Target: a lattice parameter c of 7.6647 Å for GaBSbN (Pmm2), within 0.0200 Å. Calculations with rev-vdW-DF2 in VASP search over pressure. Available settings for runs: 0, 1.5, 3 and 6 GPa, and none in between.

Starting at 0 GPa gives 7.9390 Å. It is known that pressure usually shortens the lattice parameters. With the current value too high, the next setting is 1.5 GPa, giving 7.7202 Å.

Going further in the same direction, to 3 GPa, gives 7.6075 Å. The search ends without a match. The target of 7.6647 Å falls between the results for 1.5 GPa and 3 GPa, both outside tolerance. 1.5 GPa comes closest with 7.7202 Å, and linear interpolation puts the target at about 2.2 GPa.

Table of runs, in order of execution:

```
pressure (GPa),c (Å)
0,7.9390
1.5,7.7202
3,7.6075
```